This search asks which of 14 crystals that contain zinc has a transverse speed of sound of 2.36 km/s to within 0.05 km/s. Candidates are calculated one by one with MACE-MPA-0, using MACE.

The mean nearest-neighbour distance of each candidate is known from previous calculations and is given in the table.

| candidate | structure | mean nearest-neighbour distance (Å) |
|---|---|---|
| ScTaZnRe | F-43m | 2.7702 |
| LiZnAs | half-Heusler | 2.5925 |
| ZnGa2In2CdO8 | Pm | 2.0343 |
| Zn4Se3S | Pm-3m | 2.6510 |
| ZnCdO2 | P4/mmm | 2.2876 |
| Zn3Cu2O5 | R3m | 1.9858 |
| ZnO | rock salt | 2.1672 |
| ZnAl3In | P-1 | 2.7417 |
| Zn3CdHg2Se3S3 | Cm | 2.4886 |
| ZnTe | zinc blende | 2.6869 |
| Zn6TeSO4 | Cm | 2.0969 |
| Zn2BeHgTe4 | Pm | 2.6024 |
| MgZn2O3 | P6_3mc | 1.9969 |
| MgZn3Se2S2 | Cmm2 | 2.4213 |

Earlier work on crystals that contain zinc shows that their transverse speeds of sound mostly fall as their mean nearest-neighbour distances grow, so the mean nearest-neighbour distance of a candidate is a fair guide to its transverse speed of sound.

1. The first candidate is LiZnAs, and its transverse speed of sound comes out as 2.67 km/s.
2. The result is above the target. Next is ScTaZnRe, with a larger mean nearest-neighbour distance of 2.7702 Å, which gives 2.33 km/s.

So this is the crystal that matches the target of 2.36 km/s, and the search ends.